The question considered here is the share of Sc replaced by La at which ScCoTe (half-Heusler) attains a volume per atom of 22.31 Å³, with a tolerance of 0.20 Å³. Calculations with PBE, carried out in GPAW 26.7.0, are used to answer it. Calculations are available only at 0, 25, 50, 75 and 100 %.

A first calculation at 100 % yields 23.41 Å³. A value that is too high at the very edge of the range leaves only one direction open. Accordingly, 75 % is tried next, with a result of 22.34 Å³. This satisfies the tolerance. The search therefore ends, having required two runs in total.